Calculations with MS2 in GPAW 26.7.0 are used to find, among 9 crystals that contain tellurium, one with a minimum direct gap of 1.6 eV within 0.1 eV. Each calculation treats a single candidate. The structures used here are those obtained earlier by relaxation with PBEsol.

The following table lists the candidates together with the mean atomic mass of each, already known.

\begin{tabular}{lr}
\hline
candidate & mean atomic mass (u) \\
\hline
Al6TeO12 (R-3) & 25.3 \\
NaLiHgTe2 (P-4m2) & 97.1 \\
ZnCdTe2 (I-42d) & 108.2 \\
Y2TeSe2 (I-4m2) & 92.7 \\
CaZnHgTe3 (P3m1) & 114.8 \\
Sn2Pb3Te4Se (Cm) & 144.8 \\
NbCu3Te4 (P-43m) & 99.2 \\
ZnBeTeSe (R3m) & 70.2 \\
Ge3SnTe4 (Cm) & 105.9 \\
\hline
\end{tabular}

Earlier results for crystals that contain tellurium show that those with a higher mean atomic mass mostly have a smaller minimum direct gap. This guides the choice of the next candidate.

Starting with CaZnHgTe3, one obtains 0.7 eV.

The value lies below the target. Choosing a lower mean atomic mass, the next candidate is Y2TeSe2 at 92.7 u, giving 0.9 eV.

Being below the target, the result points to a crystal with a lower mean atomic mass. For ZnBeTeSe, with 70.2 u, the calculation gives 1.9 eV.

The three runs made did not yield the wanted crystal. Its mean atomic mass is expected to lie between 70.2 u and 92.7 u, an estimate based on the results so far and on the rule that directed the search. Every untried candidate lies outside this interval. The closest value obtained was 1.9 eV, for ZnBeTeSe.